Calculations with PBE in SIESTA were used to determine the pressure at which the maximum atomic spin moment of Co2Ir (I4/mmm) reaches 1.481 μB, within 0.004 μB. The geometries were taken from an earlier relaxation with PBEsol. No settings other than 0, 2.5, 5 and 10 GPa were considered in the calculations.

A first run is made at 0 GPa. It gives 1.511 μB. The extreme setting used first gave too high a value. Consequently, only the settings on one side were left to be tried, and the run with 5 GPa followed, yielding 1.470 μB.

The target is estimated at about 3.7 GPa by a straight line through the two latest runs. The nearest setting that can be used is 2.5 GPa, and it gives 1.490 μB. Between the neighbouring settings 2.5 GPa and 5 GPa the result passes through the target 1.481 μB, but neither setting gives a value within the tolerance. A straight line through the two results meets the target at about 3.6 GPa. The closer setting is 2.5 GPa, with 1.490 μB.